The question addressed here is which of 12 crystals with the antifluorite structure has an isotopically pure lattice thermal conductivity at 300 K of 7.2 W/(m K), within 0.8 W/(m K). The isotopically pure lattice thermal conductivity at 300 K is calculated for one candidate at a time with PBEsol in VASP 6.6.1. The table below lists the transverse speed of sound of every candidate, taken from earlier calculations.

| candidate | transverse speed of sound (km/s) |
|---|---|
| Li2S | 4.47 |
| K2Pt | 1.35 |
| Be2C | 9.76 |
| K2Se | 1.93 |
| Na2O | 3.64 |
| Ca2Si | 3.55 |
| Li2O | 5.94 |
| K2S | 2.33 |
| K2O | 2.41 |
| Rb2S | 1.64 |
| Li2Te | 2.31 |
| Rb2Se | 1.46 |

Prior results for crystals with the antifluorite structure suggest that the isotopically pure lattice thermal conductivity at 300 K is mostly higher where the transverse speed of sound is higher, and the search makes use of this relation.

1. The search begins with Rb2S, for which the calculation gives 2.6 W/(m K).
2. As the result is too low, K2Se is chosen next, its transverse speed of sound of 1.93 km/s being higher. It produces 2.7 W/(m K).
3. Because this value is below the target, the next calculation concerns K2S, whose transverse speed of sound is higher, at 2.33 km/s. It returns 3.8 W/(m K).
4. Since the value falls short of the target, the search turns to a crystal with a higher transverse speed of sound, namely K2O (2.41 km/s). The result is 3.5 W/(m K).
5. Against the expectation from the rule of thumb, K2O gives a value further from the target. The transverse speed of sound is therefore not the sole factor, and the search proceeds. As the result is too low, Ca2Si is chosen next, its transverse speed of sound of 3.55 km/s being higher. It produces 7.6 W/(m K).

With this value the search is complete, as this crystal meets the requirement.